I wanted to find which of 16 crystals that contain oxygen has a mean nearest-neighbour distance of 1.43 Å, within 0.03 Å, calculating the mean nearest-neighbour distance for one candidate at a time with MACE-MPA-0+D3(BJ) in MACE 0.3.16.

Known mean atomic mass of the candidates:

```
candidate   structure  mean atomic mass (u)
ScPb2BiO6      P4/mmm                  76.4
La4SeSO12          C2                  47.7
PrSc3B4O12        R32                  25.6
ZnBi2O6        Pmn2_1                  64.4
ZrTiPb2O6        I4mm                  64.9
HfAl2PbO6      P4/mmm                  53.6
Al2O3          Cmc2_1                  20.4
CaHfAl2O6      P4/mmm                  36.9
Ba3ZrHf2O9       Cmmm                  66.9
TaVO5            I4mm                  44.6
SiGeO4         C222_1                  27.5
AlHO2            Pmmn                  15.0
ZnAlGaO4         Imma                  32.3
CaLi2Nb2O7       Cmcm                  29.3
LuScTa2O8          P2                  59.2
BaHf2PbO6        Pmm2                  79.8
```

I guide the choice by a trend seen in earlier results for crystals that contain oxygen: those with a higher mean atomic mass mostly have a larger mean nearest-neighbour distance.

My first calculation was for TaVO5. It gave 1.82 Å.

The result is above the target. Next came AlHO2, with a lower mean atomic mass of 15.0 u, which gave 1.43 Å.

With this result inside the tolerance, I have found the crystal, after two runs.